## Search over share of As replaced by Sb for a specified lattice parameter a of InAs (zinc blende)

At what share of As replaced by Sb does InAs (zinc blende) have a lattice parameter a of 6.6519 Å, within 0.0200 Å? This is determined by calculation, using CHGNet 0.3.0 in the chgnet package. The settings that can be calculated are 0, 25, 50, 75 and 100 %. Values in between cannot be run.

We began at 50 %, which gives 6.4008 Å.

That is too low. To establish the direction, a second run at 75 % was made, giving 6.5185 Å.

The step helped but did not go far enough. The next run, at 100 %, gives 6.6435 Å.

This meets the target of 6.6519 Å within tolerance. The search is complete after three runs.